Selection of a crystal by band gap from crystals that contain aluminium

The aim was to find which of 13 crystals that contain aluminium had a band gap of 1.6 eV, within 0.1 eV. The band gap was calculated for one candidate at a time with PBE in VASP 6.6.1.

Values of mean nearest-neighbour distance for all candidates were available from earlier calculations and are tabulated below.

<table>
<tr><th>candidate</th><th>structure</th><th>mean nearest-neighbour distance (Å)</th></tr>
<tr><td>Al2B4P5N</td><td>Cm</td><td>1.874</td></tr>
<tr><td>YAl4N5</td><td>Immm</td><td>2.042</td></tr>
<tr><td>AlCuMo2O8</td><td>P2</td><td>1.871</td></tr>
<tr><td>AlGa3In4As2P6</td><td>Pm</td><td>2.464</td></tr>
<tr><td>ScAlN2</td><td>I4_1/amd</td><td>2.046</td></tr>
<tr><td>AlCu5</td><td>C2/m</td><td>2.563</td></tr>
<tr><td>TaAlSiC</td><td>R3m</td><td>2.256</td></tr>
<tr><td>AlGa2In3P6</td><td>Pm</td><td>2.445</td></tr>
<tr><td>TaAl5</td><td>R-3c</td><td>2.755</td></tr>
<tr><td>Al3GaSb4</td><td>R3m</td><td>2.696</td></tr>
<tr><td>Al2Au2TeSe3</td><td>C2</td><td>2.489</td></tr>
<tr><td>AlGaIn2P4</td><td>P-42m</td><td>2.443</td></tr>
<tr><td>AlIn5WO12</td><td>P1</td><td>1.992</td></tr>
</table>

The choice of candidates followed a trend seen in earlier results for crystals that contain aluminium: where the mean nearest-neighbour distance was larger, the band gap was mostly smaller.

For TaAl5, the first candidate, the result was 0.0 eV. The result lay below the target. The next candidate, AlIn5WO12, had a smaller mean nearest-neighbour distance (1.992 Å) and gave 2.1 eV. A straight line through the two latest results set the target near a mean nearest-neighbour distance of 2.174 Å, so TaAlSiC, at 2.256 Å, was calculated next. It gave 0.0 eV. The last two results, joined by a straight line, pointed to a mean nearest-neighbour distance of about 2.055 Å. Among the remaining crystals, ScAlN2 was closest at 2.046 Å, giving 1.0 eV. Since the value fell short of the target, YAl4N5 was chosen for its smaller mean nearest-neighbour distance of 2.042 Å. Its result was 1.6 eV. With this result inside the tolerance, the crystal was identified and no further candidates were examined. The search used five runs.